To find the pressure at which LaC2 (I4/mmm) attains a basal-plane thermal expansion coefficient at 300 K of 9.36 ×10⁻⁶/K, within 0.20 ×10⁻⁶/K, we performed a series of PBEsol calculations with VASP. Since runs are possible only at 0, 2.5, 5, 7.5 and 10 GPa, the answer is restricted to these values.

An initial calculation at 0 GPa yields 13.36 ×10⁻⁶/K.
With the first run at the edge of the range giving too high a value, the search could continue in one direction only, and the run at 2.5 GPa then gave 11.74 ×10⁻⁶/K.
From a linear estimate through the previous two runs, the target should lie at about 6.2 GPa. The closest setting that can be used is 5 GPa, and it gives 10.48 ×10⁻⁶/K.
A straight line through the last two results reaches the target at about 7.2 GPa. The nearest available setting is 7.5 GPa, which gives 9.48 ×10⁻⁶/K.
This is close enough to the target of 9.36 ×10⁻⁶/K to fall within the tolerance, which ended the search.